### Selecting from crystals of space group Immm by net spin moment per atom

This search covers 13 crystals of space group Immm and targets a net spin moment per atom of 0.6 μB within 0.1 μB. The net spin moment per atom is calculated for each candidate in turn, with PBE in VASP. From earlier calculations, the candidates have the following values of volume per atom.

| candidate | volume per atom (Å³) |
|---|---|
| YFe10Si2 | 12.61 |
| Y3Mn2Ga5Tl4 | 21.44 |
| Ba2Mn2BiSb3 | 31.32 |
| Cr2MoN3 | 9.34 |
| SrCa2Cr6Ge6 | 18.70 |
| Fe2CoPt | 12.78 |
| TiV3O8 | 10.17 |
| HfMn6Al2Ga4 | 13.94 |
| Sc5Mn4Si6 | 16.14 |
| La3Ga4Co4 | 19.24 |
| Hf3VFe2Si6 | 14.50 |
| ZrCrSi2 | 14.89 |
| Ba3Ni4P4 | 22.89 |

In earlier results for crystals of space group Immm, candidates with a larger volume per atom were mostly those with a smaller net spin moment per atom. This informs which one we try next.

SrCa2Cr6Ge6 comes first, and its net spin moment per atom is 0.0 μB.

The value is too low, and Fe2CoPt, having a smaller volume per atom of 12.78 Å³, is therefore examined. It gives 1.9 μB.

By a linear estimate the target lies at a volume per atom of about 16.83 Å³. Sc5Mn4Si6 (16.14 Å³) is the nearest candidate left and gives 0.6 μB.

The search ends here, since this crystal is the one that matches 0.6 μB.